Finding the pressure at which CaZrF6 (Fm-3m) reaches a target density

Which pressure gives CaZrF6 (Fm-3m) a density of 2.72 g/cm³? We accept results within 0.02 g/cm³. The calculations use the unnamed code with PBEsol. We can only run the calculation at -1, 0, 0.3, 0.7, 1.5, 3, 5, 7.5 and 10 GPa. No other settings are available.

We begin with 0 GPa and obtain 2.64 g/cm³. With the value too low, and knowing that pressure raises the density, we choose 0.3 GPa. This run gives 2.66 g/cm³.

A straight line through the last two runs reaches the target at about 1.20 GPa. The nearest available setting is 1.5 GPa. It gives 2.71 g/cm³. The result lies within the tolerance of the target value. We stop.